Search over thickness of a film with (110) faces for a target mean nearest-neighbour distance in FeNi2 (I4/mmm)

The objective was a mean nearest-neighbour distance of 2.445 Å (tolerance 0.006 Å) for FeNi2 (I4/mmm), adjusted through the thickness of a film with (110) faces. Runs were done in SevenNet with SevenNet-l3i5. No runs could be made outside the settings 3.6, 5.3, 7.1 and 8.9 Å.

The starting point was 7.1 Å. The result was 2.456 Å.
This was too high. With only one run, the direction was not yet known, so a second run was made at 5.3 Å. It gave 2.442 Å.
That value lay within the tolerance, and the search was closed.